The aim is the pressure at which HfN (rock salt) has a mean nearest-neighbour distance of 2.2327 Å, within 0.0008 Å. Runs with SCAN in VASP are used to find it. The available settings are limited to 0, 1.5, 3 and 6 GPa.

The run at 0 GPa comes first and gives 2.2484 Å.
So far the value was too high. The next setting, 1.5 GPa, lies on the side indicated by the fact that pressure usually brings the atoms closer together. Its result was 2.2443 Å.
A linear estimate points to roughly 5.7 GPa, so the next run is at the nearest setting, 6 GPa. It gives 2.2331 Å.
This meets the target of 2.2327 Å within the tolerance, and the search stops after three runs.